Among 13 crystals that contain cadmium, which one has a mean nearest-neighbour distance of 2.6825 Å, within 0.0400 Å? I find out with MACE-MPA-0 calculations in MACE, one crystal at a time. The mean atomic mass of each candidate is already known and listed below.

```
candidate     structure  mean atomic mass (u)
CaTiCd4Sb4         P2/m                 102.5
MnCdGeO4           Imma                  43.4
MnCdCoSi           P4mm                  63.6
MgZn3Cd3O7           Cm                  47.8
CaCdPb            P-62m                 119.9
Mg3Cd5SeS7         P3m1                  58.6
HgCdTe2             R3m                 142.1
Al2CdBi2           Cmmm                 116.9
CdAl2O4             R3m                  32.9
Cd3HgSe2S2         P3m1                  95.0
CdTe4S           Pmn2_1                 109.1
CdPbS2             P3m1                  95.9
MgZn2CdSi2O8         C2                  32.3
```

For crystals that contain cadmium, a higher mean atomic mass has mostly gone with a larger mean nearest-neighbour distance in earlier results, and this guides my choice.

I start with MgZn2CdSi2O8. The calculation gives 1.7626 Å.

Since the value is too low, I move to CdTe4S, whose mean atomic mass is higher at 109.1 u. The result is 2.7010 Å.

This is the crystal I was after, which ends the search.